Using GPAW and PBE+D3(BJ), we look for the biaxial strain in the (0001) plane at which the calculated band gap of SiO2 (P3_121) equals 5.900 eV, allowing a deviation of 0.008 eV. All calculations start from structures that were relaxed with PBEsol in a previous step. The calculations in this exercise can only be run at the following settings: -1, 0, +1 and +2 %.

As a starting point we take 0 %, and the result is 5.850 eV. This is too low, and from a single run we cannot tell which way to go, so we make a second run at -1 %. It gives 5.903 eV. This lies within the tolerance of the target, so the search ends here. An interpolation between the runs places the exact value of 5.900 eV at about -0.94 %.